We want to find, among 10 crystals of space group P2_1/c, one with a minimum direct gap of 3.2 eV (within 0.1 eV). Each candidate is calculated in turn using r2SCAN in VASP. All structures used here come from an earlier relaxation with LDA.

As a guide, the mean atomic mass of all candidates is listed here.

| candidate | mean atomic mass (u) |
|---|---|
| SiSe2O6 | 31.34 |
| PdPtSe2S2 | 87.26 |
| LaTaO4 | 63.98 |
| HfO2 | 70.16 |
| SiTe2O6 | 42.14 |
| La2HfPbO6 | 75.95 |
| ZrO2 | 41.07 |
| WAs2O7 | 44.57 |
| BaSnS2 | 80.04 |
| ZrHfO4 | 55.62 |

Earlier results for crystals of space group P2_1/c suggest that a higher mean atomic mass usually goes with a smaller minimum direct gap, and we use that to guide the choice. The first candidate is BaSnS2, with a minimum direct gap of 2.1 eV. That falls short, so the next candidate is LaTaO4, with a lower mean atomic mass of 63.98 u. Its result is 4.1 eV. The linear estimate from the last two results is a mean atomic mass of roughly 71.21 u. HfO2, with 70.16 u, is the closest of those left, and its result is 4.7 eV. With HfO2 the value went the wrong way, contrary to the expected trend. The mean atomic mass clearly does not determine everything. Since the result is too high, I moved to a crystal with a higher mean atomic mass, namely La2HfPbO6 (75.95 u), which gives 3.2 eV. With this result the crystal counts as a match for 3.2 eV, and no further candidates need to be checked.